Control of the thickness of a film with (10-10) faces to set the electron affinity of ZnSe (wurtzite)

At which thickness of a film with (10-10) faces does ZnSe (wurtzite) attain an electron affinity of 4.01 eV (tolerance 0.03 eV)? This is addressed with PBEsol calculations performed in VASP. Crystal structures were relaxed beforehand with PBE. Calculations are available only at the following settings: 3.5, 7, 10.5 and 14 Å.

The search starts at 3.5 Å, giving 3.61 eV. With the first result, obtained at the end of the range, lying below the target, the remaining candidates all lie on one side. 10.5 Å follows and yields 4.14 eV. The target lies between the results at 3.5 Å and 10.5 Å. The intermediate setting 7 Å gives 3.99 eV. As this is within tolerance of the target value, no further runs are needed.

The complete run sequence, in order of execution, is given below.

\begin{tabular}{lr}
\hline
thickness (Å) & electron affinity (eV) \\
\hline
3.5 & 3.61 \\
10.5 & 4.14 \\
7 & 3.99 \\
\hline
\end{tabular}